## Matching a target band gap within crystals that contain mercury

Among 11 crystals that contain mercury, the aim is to find one whose band gap is 1.585 eV, within 0.060 eV. Each candidate is calculated in turn with WC using GPAW. The candidates and their mean nearest-neighbour distance, as found in earlier calculations, are as follows.

```json
[
  {"candidate": "Ga2HgS4", "structure": "I-4", "mean nearest-neighbour distance (Å)": 2.340},
  {"candidate": "Zn3Hg3Se2S4", "structure": "P3m1", "mean nearest-neighbour distance (Å)": 2.424},
  {"candidate": "ZnCdHgTe3", "structure": "Imm2", "mean nearest-neighbour distance (Å)": 2.723},
  {"candidate": "HgTe", "structure": "zinc blende", "mean nearest-neighbour distance (Å)": 2.822},
  {"candidate": "Cd2HgF6", "structure": "P-3m1", "mean nearest-neighbour distance (Å)": 2.327},
  {"candidate": "YHg", "structure": "rock salt", "mean nearest-neighbour distance (Å)": 3.032},
  {"candidate": "Cd3HgSe2S2", "structure": "P3m1", "mean nearest-neighbour distance (Å)": 2.563},
  {"candidate": "HgTe", "structure": "wurtzite", "mean nearest-neighbour distance (Å)": 2.822},
  {"candidate": "Mg3HgSe2S2", "structure": "P3m1", "mean nearest-neighbour distance (Å)": 2.500},
  {"candidate": "MgHgS2", "structure": "P6_3mc", "mean nearest-neighbour distance (Å)": 2.479},
  {"candidate": "RbHgF3", "structure": "cubic perovskite", "mean nearest-neighbour distance (Å)": 2.463}
]
```

The choice is guided by a trend seen in earlier results for crystals that contain mercury: those with a larger mean nearest-neighbour distance mostly show a smaller band gap. First, ZnCdHgTe3 is calculated. Its band gap is 0.250 eV. That is too low, so a crystal with a smaller mean nearest-neighbour distance comes next: Ga2HgS4, whose mean nearest-neighbour distance is 2.340 Å. It gives 1.580 eV. Since the value is within the tolerance, this crystal is the answer, and no further crystals need to be checked.